# Selection of a crystal by volume per atom from crystals with the cubic perovskite structure

The task was to identify which of 9 crystals with the cubic perovskite structure has a volume per atom of 20.37 Å³ within 1.00 Å³. The volume per atom was computed successively for individual candidates with BLYP in VASP. The known values of the mean atomic mass for the candidates are given in the following table.

| candidate | mean atomic mass (u) |
|---|---|
| BaZrO3 | 55.3 |
| CsPbCl3 | 89.3 |
| KTaO3 | 53.6 |
| CsCaF3 | 46.0 |
| CsSnI3 | 126.5 |
| PbTiO3 | 60.6 |
| KFeF3 | 30.4 |
| KNbO3 | 36.0 |
| SrVO3 | 37.3 |

For crystals with the cubic perovskite structure, earlier results indicate that the volume per atom is mostly larger where the mean atomic mass is higher. The search made use of this relation. We began with KFeF3, for which the volume per atom is 14.78 Å³. To raise the result, we selected a crystal with a higher mean atomic mass: CsCaF3, at 46.0 u. Its calculation yields 19.84 Å³. As this value matches the target within the tolerance, the search ends with this crystal, after two runs in total.